Calculations with PET-OMAD-S in UPET are used to find at which biaxial strain in the (001) plane the volume per atom of Si2Ge (C2/c) equals 19.7 Å³, within 0.1 Å³. Calculations are available only at -3.6, -2.4, -1.2 and 0 %.

The calculation at 0 %, the first in the series, gives 20.8 Å³. The value found up to this point is too high. Stretching a crystal usually gives it more volume, so the search moves to -1.2 %, where the result is 20.4 Å³. Drawing a straight line through the last two results puts the target near -3.3 %. The run is made at -3.6 %, the nearest available setting, and gives 19.7 Å³. Since the value is now within the tolerance, no further runs are needed. The search took three runs in all.